**Finding the share of Hf replaced by Ti at which HfO2 (P4_2/nmc) reaches a set volume per atom**

Target: a volume per atom of 11.0 Å³, within 0.1 Å³, for HfO2 (P4_2/nmc). Setting varied: share of Hf replaced by Ti. Method: SevenNet-0 in SevenNet 0.13.0. Only the settings 0, 25, 50, 75 and 100 % can be computed.

A first calculation at 75 % returns 10.4 Å³.

One run cannot show the direction for a value below the target. A run at 25 % is added and gives 11.0 Å³. The result lies close enough to 11.0 Å³, within the tolerance, and the search is complete.